Using VASP 6.6.1 with r2SCAN, we search for the shear strain between [001] and [110] giving BaSrHf2O6 (P4/mmm) a mean nearest-neighbour distance of 2.2259 Å, within 0.0005 Å. We can run at 0, +2.25, +4.5 and +6.75 % only.

We start at +6.75 % and obtain 2.2192 Å. Starting from an extreme setting left just one direction open once the first value proved too low. Next in line is +4.5 %, which yields 2.2231 Å.

A straight line through the last two runs reaches the target at about +2.9 %. The nearest available setting is +2.25 %, which gives 2.2261 Å. This lies within the tolerance of the target, so the search ends after three runs.